Adjusting pressure to reach a target lattice parameter c for AlGaB2N4 (P-6m2)

Which pressure gives AlGaB2N4 (P-6m2) a lattice parameter c of 11.5789 Å, within 0.0500 Å? Each run is a MACE-MPA-0+D3(BJ) calculation in MACE. Calculations can be done at 0, 1, 2 and 4 GPa only.

The first run, at 0 GPa, gives 12.1337 Å. The last result is too high, and pressure usually shortens the lattice parameters. The next run therefore uses 2 GPa and gives 11.6031 Å. This meets the target within the tolerance, and no further runs are needed.